Which pressure gives NaLi2F3 (Immm) a density of 2.905 g/cm³, within 0.010 g/cm³? We answer this with PBEsol calculations in the unnamed code. Here the calculation accepts only a few settings, namely 0, 1.5, 3, 4.5 and 6 GPa.

At 0 GPa, our first run yields 2.701 g/cm³. The last value is too low, and pressure raises the density. So we step to 3 GPa, where the calculation returns 2.826 g/cm³. A linear estimate from the last two runs points to about 4.9 GPa. We run at 4.5 GPa, the closest setting we have, and get 2.881 g/cm³. The value approaches the target but does not reach it. At 6 GPa, further along, we get 2.934 g/cm³. The search ends without a match. Between the neighbouring settings 4.5 GPa and 6 GPa the result crosses 2.905 g/cm³, yet both miss the tolerance. 4.5 GPa gives the nearest value, 2.881 g/cm³, and the crossing lies at about 5.2 GPa by linear interpolation.

Here are all the runs from this section, in the order we carried them out.

| pressure (GPa) | density (g/cm³) |
|---|---|
| 0 | 2.701 |
| 3 | 2.826 |
| 4.5 | 2.881 |
| 6 | 2.934 |